Finding a target bulk modulus among crystals of three elements

Target: bulk modulus equal to 53.75 GPa within 5.00 GPa, among 13 crystals of three elements. Method PW91, code SIESTA 5.4.2, one candidate per run. The table lists the volume per atom for each candidate, from previous calculations.

```
candidate,structure,volume per atom (Å³)
Al2CuAg,Imm2,15.4
TaInO2,P-6m2,14.4
Hg2SeS,R3m,28.9
ScH2F,P4/mmm,15.3
GaH2F,P4/mmm,12.0
Sc2PCl3,P4/mmm,22.9
SrTiO3,cubic perovskite,12.2
Li4ZrTi3,I4mm,19.1
Al4As3P,Cm,23.1
Cd2SeS,P4/mmm,22.4
Al3As2N,I-4m2,18.5
PbZrO3,cubic perovskite,14.6
ScAlO3,R3c,10.0
```

For crystals of three elements, previous results show a trend: larger volume per atom, mostly lower bulk modulus. The choice of candidates follows it.

The first run, for Al3As2N, gives 87.30 GPa. Too high. Moving to a larger volume per atom, I ran Sc2PCl3 (volume per atom 22.9 Å³) and got 61.35 GPa. A linear estimate through the last two runs gives about 24.2 Å³ in volume per atom. The closest candidate not yet run is Al4As3P, at 23.1 Å³. It gives 71.55 GPa. Contrary to the rule of thumb, Al4As3P lands further from the target, so more than volume per atom matters. Since the value is too high, a larger volume per atom is needed. Hg2SeS, with 28.9 Å³, gives 52.26 GPa. This crystal meets the target within the tolerance. Total: four runs.